To find the biaxial strain in the (0001) plane at which GeTe (R3m) has a mean nearest-neighbour distance of 2.8610 Å (within 0.0020 Å), I ran a series of PBE calculations with CP2K. Runs are only possible at 0, +0.75, +1.5 and +2.25 %, so the answer has to come from one of those settings.

The search begins at +0.75 %, which gives 2.8735 Å. At this point the result is too high. We know that stretching a crystal usually moves its atoms apart, so the search moves to 0 %, and that run gives 2.8623 Å. That falls within the tolerance, so no further runs are needed.